**Finding a crystal with a given density among crystals of space group P2/m that contain nickel**

The search runs over 11 crystals of space group P2/m that contain nickel. The target density is 8.75 g/cm³, within 0.20 g/cm³. One candidate at a time gets an MEAM calculation in LAMMPS 22 Jul 2025.

For each candidate, the mean atomic mass is already known. Here it is:

```
candidate  mean atomic mass (u)
Mn2FeNi                      56
Ni2Pt                       104
Al7Co2Ni5                    43
MnFe2Ni3                     57
CoNi                         59
Co5Ni                        59
Al2CoNi                      43
Ni7Pd                        65
Ni5Pt                        81
Fe7Co6Ni                     57
Mn3Co2Ni7                    58
```

Earlier results give us a hint for crystals of space group P2/m that contain nickel. Those with a higher mean atomic mass mostly have a higher density as well. We let this guide the choice.

The first candidate is Mn3Co2Ni7. Its density comes out at 8.52 g/cm³.

That is too low. So we want a crystal whose mean atomic mass is higher. We take CoNi, with a mean atomic mass of 59 u. It gives 8.88 g/cm³.

That result falls inside the tolerance. The search ends here with this crystal, after two runs.